A worked search: the minimum direct gap of crystals of space group P-43m

Which of 10 crystals of space group P-43m had a minimum direct gap of 1.410 eV, within 0.060 eV? To find out, we calculated the minimum direct gap of one candidate at a time, using PBE in FLEUR. We did not relax the structures in this step. They had already been relaxed with PBEsol.

We already had the mean atomic mass of all candidates, as shown in the table below.

| candidate | mean atomic mass (u) |
|---|---|
| Si3SnC4 | 31 |
| Al3InAs4 | 62 |
| Al3InP4 | 40 |
| Ga3AlN4 | 37 |
| RbHfCu3Se4 | 86 |
| AlIn3As4 | 84 |
| Mg4Se3S | 46 |
| SiSn3C4 | 54 |
| Be4SeS3 | 26 |
| Al3InSb4 | 85 |

Among crystals of space group P-43m, a higher mean atomic mass had mostly gone together with a smaller minimum direct gap in earlier results. This pattern helped us decide which candidate to try.

1. The first candidate was Mg4Se3S, and its minimum direct gap came out as 2.757 eV.
2. This was too high, so next we chose a crystal with a higher mean atomic mass: Al3InSb4, whose mean atomic mass is 85 u. It gave 0.989 eV.
3. The last value was too low, so we looked for a lower mean atomic mass. With 84 u, AlIn3As4 fit, and it gave 0.286 eV.
4. The calculation for AlIn3As4 moved away from the target. This went against the rule of thumb, so the mean atomic mass did not tell the whole story. The search continued. We were below the target. Following the rule of thumb, we tried SiSn3C4, whose mean atomic mass of 54 u is lower. The result was 1.776 eV.
5. The last two results defined a straight line, which met the target at a mean atomic mass of about 61 u. We chose Al3InAs4 (62 u) as the closest match and obtained 1.367 eV.

The value lay within the tolerance, so this crystal was the one, and the search was complete after five runs.